**Searching crystals that contain zinc for a target formation energy**

We search 17 crystals that contain zinc for a formation energy of -2.46 eV/atom within 0.10 eV/atom, running PBEsol in VASP for one candidate after another.

The mean atomic mass of each candidate is already known:

```
candidate               mean atomic mass (u)
Zn5Cd5Te8S2 (Cm)                          99
Zn2Cd2Te2SeS (P3m1)                       90
Ba2Ca2Zn3HgO8 (P4/mmm)                    55
Zn2PI (R3m)                               72
Zn2GaAgO4 (P2/m)                          47
MgZn2HgS4 (P3m1)                          60
LaZn (CsCl type)                         102
ZnSiAs2 (R3m)                             61
Mg3ZnF8 (C2/m)                            24
Mg7Zn2CdSe4S6 (P1)                        46
ZnPbBi2 (P4/mmm)                         173
Zn8Cd2TeSeS8 (Pm)                         61
MgZn3Cd2O6 (Cm)                           45
K2ZnCdF6 (P4/mmm)                         37
ZnSnS2 (Pm)                               62
Zn3TeS2 (Cmc2_1)                          65
Zn7HgTe2S6 (P3m1)                         69
```

For crystals that contain zinc, earlier results link a higher mean atomic mass to a higher formation energy in most cases. This trend guides which candidate is tried next.

For Zn2GaAgO4, the first candidate, the calculated formation energy is -1.24 eV/atom.

Since the value is too high, we choose Mg3ZnF8, whose mean atomic mass is lower at 24 u. The result is -3.25 eV/atom.

A straight line through the two latest results suggests a mean atomic mass of about 33 u. The next run is for K2ZnCdF6, at 37 u, and gives -2.47 eV/atom.

K2ZnCdF6 gives -2.47 eV/atom, which meets the target of -2.46 eV/atom. In total this needed three runs.